Using UPET with PET-OMAD-S, a series of runs is made to locate the biaxial strain in the (001) plane at which the strain normal to the plane of Ti2W (I4/mmm) matches 1.404 % to within 0.300 %. The available runs are restricted to -1.5, -0.75, +0.75 and +1.5 %.

At +1.5 %, the starting point, the result is -2.579 %. The value so far is too low. Since a crystal that is stretched in a plane usually gets thinner across it, the next setting lies on the side this indicates, and +0.75 % gives -1.281 %. Fitting a straight line to the last two results puts the target at roughly -0.80 %. The closest setting that can be used is -0.75 %, and it gives 1.231 %. The target is reached to within tolerance, and the search ends.